This part of the data set records a search for the strain along [0001] under uniaxial stress that brings the density of CdSe (wurtzite) to 5.603 g/cm³, to within 0.004 g/cm³, using calculations with PBEsol in VASP. Because runs are possible only at -2, -1, 0, +1 and +2 %, any setting outside this list lies beyond what the data set can address.

The search begins at 0 %, where the result is 5.624 g/cm³. The value so far was too high, and since stretching a crystal usually lowers its density, the search moved to +2 %, which gave 5.585 g/cm³.

Drawing a straight line through the two most recent results puts the target at about +1.1 %. The closest setting that can be used is +1 %, which gives 5.605 g/cm³. With this the search was complete, since the result is within the tolerance.